Using HSE06@PBE in GPAW, I looked for the strain along [100] under uniaxial stress at which the band gap of SrHfAl2O6 (Imm2) equals 5.97 eV to within 0.01 eV. All structures were first relaxed with PBE, and the calculations start from those. I could only run the calculations at -4.5, -3, -1.5 and 0 %, so the answer has to come from those settings.

My first run, at 0 %, gives 5.88 eV.

Because I had started at an extreme setting and fallen short, there was only one direction left to go. I moved to -1.5 % and obtained 5.93 eV.

Fitting a straight line to the last two runs points to about -2.7 %. The nearest setting, -3 %, gives 5.97 eV.

This falls within the tolerance, and I stopped there.